Finding the biaxial strain in the (001) plane that gives Hf2Ge (I4/mcm) the wanted in-plane stress

At which biaxial strain in the (001) plane does the in-plane stress of Hf2Ge (I4/mcm) come to -4.0 GPa, within 0.7 GPa? Calculations with PBEsol in the unnamed code answer this. Keep in mind that calculations are possible at -2.4, -1.2, +1.2 and +2.4 % only.

The first run, at +1.2 %, gives 3.5 GPa.

So far the result is too high, and it is known that more stretching needs more tensile stress. The search therefore continues with -2.4 % and obtains -7.6 GPa.

From a linear estimate based on the last two runs, the target lies near -1.2 %. The closest setting we can use is -1.2 %, giving -3.8 GPa.

This result lies within the tolerance, and the search ends here.